**A target band gap among crystals that contain magnesium**

Which of 10 crystals that contain magnesium has a band gap of 5.81 eV, within 0.10 eV? We calculated the band gap for one candidate at a time with r2SCAN in VASP. Before the calculations, the structures were relaxed using LDA. For all candidates the mean atomic mass is already available:

```
candidate    structure  mean atomic mass (u)
MgGeN2          Pna2_1                  31.2
MgTiSnO5        Cmc2_1                  33.9
Mg6ZnCdO8         Cmmm                  28.2
MgMn2BiSb         P3m1                  93.0
MgZn2CdO4           Pm                  41.4
MgZn4HgS6          R3m                  56.6
MgZnF4            Cmmm                  27.6
Mg4Bi2Se        P4/mmm                  84.9
Mg4As2Se        P4/mmm                  46.6
Mg2TiSn3O10         Cm                  38.3
```

Going by earlier results for crystals that contain magnesium, candidates with a higher mean atomic mass should mostly have a smaller band gap, so the choice is made on that basis.

Starting with MgGeN2, we obtain 3.55 eV. That is too low, so next is a crystal with a lower mean atomic mass: MgZnF4, at 27.6 u. It gives 5.83 eV. This is the crystal sought, so the search ends here.